NaBH8O7 (P-1): the biaxial strain in the (001) plane that gives a strain normal to the plane of 2.10 % within 0.20 % is sought. Each run uses MACE-MPA-0+D3(BJ) in MACE. We can compute at -2, -1, +1 and +2 %, and at no setting in between.

Starting at +1 %: −0.95 %. As a crystal that is stretched in a plane usually gets thinner across it, a value that is too low calls for a step toward −1 %. That run gives 1.06 %. The last two runs put the target at about −2.0 % on a straight line. The closest setting, −2 %, gives 2.10 %. This result is close enough to 2.10 %, and the search ends.